**Crystals that contain lead screened by formation energy**

This search looked for a crystal among 10 crystals that contain lead whose formation energy came to -0.619 eV/atom within 0.100 eV/atom, calculating each candidate in turn with r2SCAN in VASP 6.6.1. Before the search, the volume per atom of each candidate was known from earlier calculations. The values were these.

```
candidate             structure  volume per atom (Å³)
TiPbS3         cubic perovskite                21.567
SnPb3Se4                   Pmm2                29.188
Ba2Zr4SnPbO12              Amm2                14.717
La2HfPbO6                P4/mmm                15.330
NbAlPb2O6                  Amm2                12.306
RhPbAsP                    P3m1                24.262
GePb7                     P-43m                39.309
Si5Pb                      P3m1                22.873
ZrTiPb2O6                  I4/m                13.173
Pb4Te3Se                   C2/m                33.439
```

Earlier results for crystals that contain lead had shown that those with a larger volume per atom mostly had a higher formation energy. This guided the choice of candidates.

GePb7 was calculated first and gave 0.197 eV/atom. Since the value was above the target, the search moved to a smaller volume per atom with Pb4Te3Se, at 33.439 Å³, which gave -0.546 eV/atom. This was the crystal that had been looked for, and the search ended.